My aim was to find a crystal among 11 films with (010) faces that contain silicon with a density of states near the Fermi level of 0.643 states/eV per atom, allowing a deviation of 0.020 states/eV per atom. Each candidate was calculated separately with PBEsol in VASP. The following table shows the mean nearest-neighbour distance of the candidates, as known from earlier calculations.

\begin{tabular}{lrrr}
\hline
candidate & crystal structure & film & mean nearest-neighbour distance (Å) \\
\hline
TiTaSi4(010) & Amm2 & 7.1 Å & 2.468 \\
CoNiSiGe(010) & P2\_1/m & 9.8 Å & 2.254 \\
TiWSi4(010) & Amm2 & 10.0 Å & 2.521 \\
Ti2Al3Si(010) & – & 12 Å, Si at the surface & 2.715 \\
TaNbW2Si8(010) & Cmm2 & 4.0 Å & 2.491 \\
Ta2Si3Ge(010) & Amm2 & 7.0 Å & 2.637 \\
NiSi2AsP2(010) & – & 11 Å, As at the surface & 2.272 \\
HfTiSi4(010) & Amm2 & 7.2 Å & 2.486 \\
Ta2NbW3Si3(010) & – & 9 Å, Nb at the surface & 2.534 \\
VWSi4(010) & Cmmm & 15.6 Å & 2.528 \\
NiPtSiGe(010) & P2\_1/m & 7.1 Å & 2.312 \\
\hline
\end{tabular}

My choice was guided by a trend in earlier results for films with (010) faces that contain silicon: those with a larger mean nearest-neighbour distance mostly also have a higher density of states near the Fermi level.

1. I started with NiPtSiGe(010), which gave 0.517 states/eV per atom.
2. Because the result was too low, I looked for a larger mean nearest-neighbour distance and chose TiTaSi4(010) at 2.468 Å. I got 0.465 states/eV per atom.
3. The result of TiTaSi4(010) went against the trend I had assumed, which means the mean nearest-neighbour distance does not explain everything. I continued with the remaining candidates. Because the result was too low, I looked for a larger mean nearest-neighbour distance and chose Ta2Si3Ge(010) at 2.637 Å. I got 0.637 states/eV per atom.

I reached the target with Ta2Si3Ge(010) at 0.637 states/eV per atom, after three runs.